Required biaxial strain in the (0001) plane for a given in-plane stress of BaTiTe3 (P6_3/mmc)

I need the biaxial strain in the (0001) plane at which BaTiTe3 (P6_3/mmc) has an in-plane stress of −1.52 GPa, with a tolerance of 0.10 GPa. To find it I ran PBE calculations in Quantum ESPRESSO at several settings. For this check, calculations are possible at -2, -1, +1 and +2 % only, and I cannot add intermediate settings.

A first calculation at +1 % yields 0.63 GPa. It is known that more stretching needs more tensile stress. The value I have is too high, so I stepped to −2 % on the appropriate side and obtained −1.46 GPa. That is within tolerance, so I stopped there.